**AlSb (wurtzite): search over thickness of a film with (10-10) faces for a target minimum direct gap**

Task: find the thickness of a film with (10-10) faces at which the minimum direct gap of AlSb (wurtzite) reached 1.765 eV, within 0.030 eV. Calculations were run with HSE06@PBE in GPAW 26.7.0. The crystal structures had been relaxed with PBE before these calculations. We could run the calculations at 3.8, 7.6, 11.4 and 15.2 Å, and at no other settings.

A first calculation at 11.4 Å gave 1.695 eV. Too low. With only one point the direction was not known, so a second run followed at 15.2 Å, giving 1.692 eV. The result moved away from the target, so the setting was changed to 7.6 Å, on the other side. Result: 1.761 eV. The search ended here, since the result was inside the tolerance. Total: three runs.

The runs were as follows, in the order they were done.

\begin{tabular}{lr}
\hline
thickness (Å) & minimum direct gap (eV) \\
\hline
11.4 & 1.695 \\
15.2 & 1.692 \\
7.6 & 1.761 \\
\hline
\end{tabular}